Target: a volume per atom of 25.449 Å³, within 0.600 Å³, among 11 crystals that contain tin. Candidates are computed in turn with r2SCAN in the unnamed plane-wave code.

Already known for all candidates is the mean atomic mass:

```
candidate	structure	mean atomic mass (u)
ZrPdSn	half-Heusler	105
HfSiGeSnO8	Imm2	44
GaAgSn	R3m	99
HfSiGeSnO8	Cmm2	44
ZrHfSn2O8	Pmm2	53
SnSb7	R-3	121
Sr4TiSnO8	C2/m	46
TiSnO3	P2_1/m	43
ZrSnPb2O6	Pmm2	72
Ni2Ru2Si2GeSn	Pm	71
KLaSn2O6	P4/mmm	51
```

The choice is guided by earlier results for crystals that contain tin: a higher mean atomic mass has mostly come with a larger volume per atom. The first candidate, GaAgSn, gives 21.250 Å³. The result is too low. Next comes SnSb7, whose mean atomic mass is higher (121 u). It gives 30.195 Å³. A straight line through the last two results puts the target at a mean atomic mass of about 109 u. Of those left, ZrPdSn comes nearest (105 u) and gives 21.412 Å³. Search closed without a match. The results so far and the search rule place the wanted crystal at a mean atomic mass between 105 u and 121 u, but none of the untried candidates falls in that range. The closest result was that of ZrPdSn, at 21.412 Å³.